The aim here is to find which of 11 crystals of the Cu3Au type has a Debye temperature of 291 K within 8 K, calculating the Debye temperature with r2SCAN in VASP for one candidate at a time.

The candidates are listed below together with their mean atomic mass, known in advance.

\begin{tabular}{lr}
\hline
candidate & mean atomic mass (u) \\
\hline
TiNi3 & 56 \\
ZrPd3 & 103 \\
ScPd3 & 91 \\
NbCd3 & 108 \\
CeSn3 & 124 \\
TiPt3 & 158 \\
Ni3Sn & 74 \\
Mg3Ni & 33 \\
FePd3 & 94 \\
TiPd3 & 92 \\
YSn3 & 111 \\
\hline
\end{tabular}

Since earlier results for crystals of the Cu3Au type mostly pair a higher mean atomic mass with a lower Debye temperature, candidates were chosen with this in mind.

The search begins with FePd3, which gives a Debye temperature of 360 K. To bring the value down, the search moves to a higher mean atomic mass and takes CeSn3 (124 u), which gives 233 K. The two most recent results, joined by a straight line, point to a mean atomic mass near 110 u, and YSn3, with 111 u the closest of those left, gives 187 K. Against the expected trend, the result for YSn3 lies further from the target, a sign that more than the mean atomic mass matters. The search proceeds. As the result falls short of the target, ZrPd3, with a lower mean atomic mass of 103 u, is calculated next and gives 370 K. A straight line through the last two results puts the target at a mean atomic mass of about 106 u. Of the candidates left, NbCd3 comes nearest, at 108 u, and it gives 296 K. The value is close enough to 291 K to identify this crystal as the one sought, after five runs.